For CdHgS2 (R3m), the biaxial strain in the (0001) plane is sought that brings the volume per atom to 25.33 Å³, within 0.08 Å³, using Stillinger-Weber calculations in LAMMPS. Calculations are available only at -2.4, -1.2, 0, +1.2 and +2.4 %.

At 0 %, the first run yields 24.98 Å³.

The value so far is too low. Since stretching a crystal usually gives it more volume, the next run uses +1.2 %, which gives 25.38 Å³. That result meets the target of 25.33 Å³ within the tolerance. The search stops after two runs.